To locate the pressure at which CaCo2SnO6 (R32) attains a lattice parameter c of 12.10 Å within 0.01 Å, we performed LDA calculations in CP2K 2026.2 at several settings. Within the present set of calculations, the setting can take only the values 0, 3, 6 and 9 GPa, and values in between are not accessible.

The search opens with a run at 0 GPa, which gives 12.20 Å. As the current result is too high and pressure usually shortens the lattice parameters, the search continues on the side this indicates, with 3 GPa. That run gives 12.10 Å. With this value inside the tolerance, the search is complete after two runs.